Search over strain along [11-20] under uniaxial stress for a target transverse strain of Si5GeC6 (P3m1)

The question was at which strain along [11-20] under uniaxial stress the transverse strain of Si5GeC6 (P3m1) reached 0.24 %, within 0.05 %. I answered it with calculations using PBEsol in VASP 6.6.1. The calculations could only be run at -3, -1.5, +1.5 and +3 %.

The starting point was -3 %, and the run there gave 0.45 %. With the result too high, I used the fact that a crystal that is stretched in one direction usually shrinks across it to pick the side of the next step. +1.5 % gave -0.22 %. A straight line through the last two runs reached the target at about -1.6 %. The nearest available setting was -1.5 %, which gave 0.23 %. The result was within the tolerance, which ended the search after three runs.